The aim is to find the biaxial strain in the (110) plane that gives Fe (bcc) a mean nearest-neighbour distance of 2.407 Å, to within 0.001 Å. Runs with PBEsol in VASP 6.6.1 settle the question. Runs are available only at the following settings: 0, +1, +2 and +3 %.

Starting at 0 %, the calculation gives 2.412 Å.

Since the first value, taken at one end of the available settings, was too high, the remaining candidates all lie on a single side. Next comes +2 %, and it gives 2.404 Å.

A straight line through the last two runs reaches the target at about +1.2 %. The nearest available setting is +1 %, which gives 2.407 Å.

That is within the tolerance of the target, so the search ends after three runs in total.